# Volume per atom of HfTaNbC3 (P3m1) as a function of strain along [0001] under uniaxial stress

This section searches for the strain along [0001] under uniaxial stress that gives HfTaNbC3 (P3m1) a volume per atom of 11.52 Å³, with a tolerance of 0.01 Å³. All runs use PBE, as implemented in VASP 6.6.1. The available settings are limited to -3, -2, -1 and 0 %.

The search begins at 0 %, with a result of 11.64 Å³. So far the value is too high. The next setting, -1 %, is chosen on the side indicated by the fact that stretching a crystal usually gives it more volume, and it gives 11.58 Å³. A straight line through the last two runs reaches the target at about -2.0 %. The nearest available setting is -2 %, which gives 11.52 Å³. With this result inside the tolerance, the search is complete after three runs.